# Worked solution: a target mean nearest-neighbour distance among crystals of space group C2/m

I want to find, among 11 crystals of space group C2/m, one with a mean nearest-neighbour distance of 1.96 Å within 0.03 Å. Each candidate is calculated separately with SevenNet-l3i5 in SevenNet. I use the known mean atomic mass of the candidates, given in the following table.

```
candidate   mean atomic mass (u)
Ta2Nb3C5                   70.07
Zr2Cr2ReW                 109.42
Ti3VO8                     26.88
Al2Ga                      41.23
Mg2SiGeO6                  24.53
Ta2CrC3                    74.99
Au2P3                      97.37
CaCdF4                     38.08
Bi8Te3SeO8                113.08
ZrTi5N6                    34.55
Lu3In2P5                   90.94
```

Earlier results for crystals of space group C2/m show that those with a higher mean atomic mass mostly have a larger mean nearest-neighbour distance. I use this to choose the next candidate. The first candidate is Mg2SiGeO6. Its mean nearest-neighbour distance is 1.89 Å. The result is below the target. Next I try ZrTi5N6, whose mean atomic mass is higher (34.55 u), and obtain 2.11 Å. A straight line through the last two results puts the target at a mean atomic mass of about 27.72 u. Of the crystals left, Ti3VO8 comes nearest (26.88 u), and it gives 1.95 Å. With this I have found the crystal for the target of 1.96 Å after three runs.